The task is to find the biaxial strain in the (001) plane that brings the volume per atom of W5Si7Ge3 (Fmm2) to 14.32 Å³, within 0.02 Å³. Each run is a MACE-MPA-0 calculation in MACE. Only the settings 0, +0.75, +1.5 and +2.25 % are open to us.

The first run, at 0 %, gives 14.01 Å³. So far the value is too low. We know that stretching a crystal usually gives it more volume. The search therefore moves to +0.75 %. The result is 14.17 Å³.

The last two runs define a straight line. That line hits the target at roughly +1.45 %. The run at +1.5 %, the nearest setting, gives 14.33 Å³. This falls within the tolerance. No further runs are needed.